### Choice of biaxial strain in the (001) plane for a target strain normal to the plane of Rb2LuYMg8Sb8 (C2/m)

We search for the biaxial strain in the (001) plane that brings the strain normal to the plane of Rb2LuYMg8Sb8 (C2/m) to -1.5 %, within 0.1 %, using PET-OMAD-S calculations in UPET. Only the settings -2, -1, +1 and +2 % are accessible to the calculations.

Starting at -1 %, the result is 0.7 %. As the value is too high and a crystal that is stretched in a plane usually gets thinner across it, the next run uses +2 %. The result is -1.5 %. The result is within tolerance, which ends the search after two runs.